Static permittivity among crystals that contain nitrogen

Among 12 crystals that contain nitrogen, one is sought whose static permittivity equals 14.04, to within 0.40. Candidates are calculated one after another with PBE, using Quantum ESPRESSO. The table below lists the band gap of every candidate, taken from earlier calculations.

```
candidate          band gap (eV)
AlGaB2N4 (Pm)              3.856
Al2InN3 (Cmc2_1)           2.144
AlB2N3 (Cm)                2.770
Be2AlN2Cl (P-6m2)          0.869
B3PN2 (I-4m2)              1.349
YAlN2 (R3m)                1.772
NaSiGeN3 (Cm)              2.906
AlBN2 (P-4m2)              3.079
Zr2N2O (I4/mmm)            1.591
SiC2N4 (Pn-3m)             4.246
WN2 (P6_3/mmc)             1.233
GeC2N4 (Pn-3m)             4.451
```

In crystals that contain nitrogen, a larger band gap has usually been associated with a lower static permittivity. This observation, limited to crystals that contain nitrogen, guides the order in which candidates are examined. Starting with GeC2N4, the calculated static permittivity amounts to 4.85. Because this value is below the target, the next calculation concerns Al2InN3, whose band gap is smaller, at 2.144 eV. It returns 10.55. As the result is too low, WN2 is chosen next, its band gap of 1.233 eV being smaller. It produces 14.09. This crystal thus satisfies the condition of the search, which ends here.